The question addressed was which of 13 crystals of space group R-3m attains an elastic constant C33 of 223 GPa, within 10 GPa. The elastic constant C33 was calculated successively for single candidates, using SevenNet-0 with SevenNet.

From earlier calculations, the following values of volume per atom are available for the candidates.

<table>
<tr><th>candidate</th><th>volume per atom (Å³)</th></tr>
<tr><td>Cs2Sc2SO3</td><td>27.6</td></tr>
<tr><td>Cu3AgO2</td><td>14.0</td></tr>
<tr><td>In2TeO</td><td>21.5</td></tr>
<tr><td>Mg8As4BrCl3</td><td>22.1</td></tr>
<tr><td>NaCrTe2</td><td>26.6</td></tr>
<tr><td>Co2Ni2RuSi10</td><td>13.5</td></tr>
<tr><td>DyScTe2</td><td>27.3</td></tr>
<tr><td>Pd3GePb2</td><td>19.7</td></tr>
<tr><td>Fe2NiCu</td><td>11.2</td></tr>
<tr><td>NaPd4Sb2</td><td>20.3</td></tr>
<tr><td>CuPtO2</td><td>11.0</td></tr>
<tr><td>Zr3HfO8</td><td>11.3</td></tr>
<tr><td>Al2PN</td><td>11.7</td></tr>
</table>

In earlier results for crystals of space group R-3m, candidates with a larger volume per atom mostly showed a lower elastic constant C33. The search is directed accordingly. The first candidate was Mg8As4BrCl3, for which an elastic constant C33 of 80 GPa was obtained. A result below the target was obtained, so Pd3GePb2 was selected, having a smaller volume per atom of 19.7 Å³. The calculation gave 161 GPa. Since the last result was too low, a candidate with a smaller volume per atom was taken. For Co2Ni2RuSi10 (13.5 Å³), 218 GPa was obtained. This crystal is therefore the one that was sought, and the search is ended.